# Crystals that contain iodine: matching a target mean nearest-neighbour distance

Among 12 crystals that contain iodine, one with a mean nearest-neighbour distance of 2.56 Å is sought. The tolerance is 0.02 Å. Candidates are calculated one after the other with rev-vdW-DF2 in VASP. Known values of the mean atomic mass for the candidates are these.

| candidate | structure | mean atomic mass (u) |
|---|---|---|
| In2IBr | Amm2 | 109.11 |
| Cd2Si2P3I3 | Cm | 75.46 |
| Ag2IBr | P6_3mc | 105.64 |
| BiI | C2/m | 167.94 |
| BiSI | Pnma | 122.65 |
| YbGePI | R3m | 100.89 |
| Ca3SnI8 | P3m1 | 104.51 |
| CrWP2I2 | P-6m2 | 91.93 |
| LiAlI4 | P-4m2 | 90.25 |
| SnPb3I8 | P3m1 | 146.29 |
| MnNiI2Cl2 | Cm | 73.06 |
| InCuI4 | C2/m | 114.33 |

Among crystals that contain iodine, a higher mean atomic mass mostly goes with a larger mean nearest-neighbour distance. Earlier results show this. The choice of candidate follows from it. In2IBr is calculated first. Its mean nearest-neighbour distance is 3.13 Å. This lies above the target. The search moves to a lower mean atomic mass. The candidate is MnNiI2Cl2 (73.06 u), and it gives 2.56 Å. That is the crystal looked for. No further candidates are needed.